Which of 9 crystals of space group C2/m that contain oxygen has a Debye temperature of 263.06 K, within 10.00 K? We calculate the Debye temperature one candidate at a time with SevenNet-0 in SevenNet.

The table below lists the mean nearest-neighbour distance for each candidate, as known from earlier calculations.

| candidate | mean nearest-neighbour distance (Å) |
|---|---|
| NaBiO3 | 2.21 |
| Na3TiCo2O6 | 2.11 |
| Ca2ZrRuO6 | 2.09 |
| Bi4SbIO4 | 2.51 |
| Na3Ti2CoO6 | 2.10 |
| Bi4AsIO4 | 2.48 |
| Al2Ga2SiO8 | 1.83 |
| Bi4PIO4 | 2.46 |
| MgGeO3 | 1.82 |

Guiding the search is a trend seen earlier in crystals of space group C2/m that contain oxygen, whose members with a larger mean nearest-neighbour distance mostly show a lower Debye temperature.

1. The first candidate is Ca2ZrRuO6, with a Debye temperature of 502.64 K.
2. With the result too high, we turn to Bi4PIO4, which has a larger mean nearest-neighbour distance (2.46 Å). Result: 220.60 K.
3. Below target, so we choose a smaller mean nearest-neighbour distance. NaBiO3 (2.21 Å) gives 268.57 K.

That matches the target of 263.06 K, and the search among crystals stops here.